Which strain along [010] under uniaxial stress brings the band gap of GeSe (Pnma) to 1.08 eV, within 0.01 eV? r2SCAN+rVV10 calculations in VASP 6.6.1 give the answer. Runs are possible only at -1.5, -0.75, 0, +0.75 and +1.5 %.

The search starts at −0.75 %, which gives 0.95 eV. Too low. One run gives no direction, so the second is at 0 %, giving 1.02 eV. The linear estimate from the last two runs is about +0.64 %, so the next run is at +0.75 %, the nearest setting: 1.06 eV. The last step moved toward the target but fell short, so the next run is at +1.5 %, further on. It gives 1.08 eV. The target, 1.08 eV, is reached within tolerance, so the search ends here after four runs.